Among 12 crystals of two elements, we search for one whose Fermi velocity is 3.7 ×10⁵ m/s within 0.1 ×10⁵ m/s. The candidates are calculated one by one with LDA, using FLEUR MaX-R8.1. We took the structures as relaxed with rVV10 and did not relax them again.

Below are the candidates together with their known mean atomic mass.

```
candidate,structure,mean atomic mass (u)
IrTe2,CdI2 type,149.1
VSe2,CdI2 type,69.6
GeTe,zinc blende,100.1
TiTe2,CdI2 type,101.0
MoTe2,CdI2 type,117.0
FeS,P4/nmm,44.0
ZrTe2,CdI2 type,115.5
NiCl2,P4/mmm,43.2
FeTe,P4/nmm,91.7
CrTe2,CdI2 type,102.4
CuCl2,P4/mmm,44.8
RhTe2,CdI2 type,119.4
```

Earlier results for crystals of two elements show that those with a higher mean atomic mass mostly also have a higher Fermi velocity. We used this to guide the choice of candidates. The first candidate is NiCl2, and its Fermi velocity comes out as 2.3 ×10⁵ m/s. Too low, so we move to a higher mean atomic mass. The candidate FeTe has 91.7 u and gives 2.4 ×10⁵ m/s. Since the value is too low, the next choice is RhTe2, with a higher mean atomic mass of 119.4 u. Its result is 5.6 ×10⁵ m/s. The next candidate is chosen with a straight line through the last two results, which meets the target at a mean atomic mass of about 103.0 u. This is closest to CrTe2 (102.4 u), which gives 4.6 ×10⁵ m/s. Since the value is too high, the next choice is GeTe, with a lower mean atomic mass of 100.1 u. Its result is 3.4 ×10⁵ m/s. The last result falls short, so we go to TiTe2, where the mean atomic mass is higher (101.0 u). The calculation gives 3.7 ×10⁵ m/s. That matches the target of 3.7 ×10⁵ m/s, and the search stops after six runs.